### Finding a crystal with a set band gap among crystals that contain silicon

Using HSEsol in VASP, I calculate the band gap of one candidate at a time, looking among 11 crystals that contain silicon for a value of 7.11 eV within 0.20 eV. Structures had been relaxed with PBE prior to these runs. Each candidate's mean atomic mass is known in advance. The table gives it.

| candidate | mean atomic mass (u) |
|---|---|
| HfSi3O8 (C2/m) | 32.6 |
| ZrSi3O8 (C222) | 25.3 |
| Si3Sn (P-4m2) | 50.7 |
| TiSi2C3 (I-4m2) | 23.3 |
| TiSiC2 (Pm) | 25.0 |
| SiO2 (P4_2/mnm) | 20.0 |
| CdNiSi2O6 (C2/c) | 32.3 |
| Si11Ge (P-4m2) | 31.8 |
| ScInSi2O7 (C2) | 29.8 |
| TiSiC2 (P3m1) | 25.0 |
| SiO2 (Pna2_1) | 20.0 |

I rely on a trend from earlier results for crystals that contain silicon: those whose mean atomic mass is higher mostly have a band gap that is smaller.

The search begins with TiSi2C3, with a band gap of 1.58 eV. Too low. I pick SiO2 (P4_2/mnm), with a lower mean atomic mass of 20.0 u, and get 7.08 eV. This is the crystal I was looking for, so the search ends here.